# Dependence of the formation energy of In5Ag4Au3 (Cm) on the share of Au replaced by Sn

This section determines the share of Au replaced by Sn that brings the formation energy of In5Ag4Au3 (Cm) to 0.0259 eV/atom, to within 0.0060 eV/atom, using r2SCAN as implemented in GPAW 26.7.0. Calculations are available only at the settings 0, 33.3, 66.7 and 100 %.

A first calculation at 0 % gives a value of -0.1028 eV/atom. The result of the first run, made at an end of the range, is too low. Only settings on one side are left, and 33.3 % comes next, giving -0.0296 eV/atom.

A straight line through the last two runs reaches the target at about 59 %. The nearest available setting is 66.7 %, which gives 0.0081 eV/atom. The last run came closer but fell short, so the setting is moved further, to 100 %. This gives 0.0239 eV/atom. This meets the target of 0.0259 eV/atom within the tolerance, and the search concludes after four runs.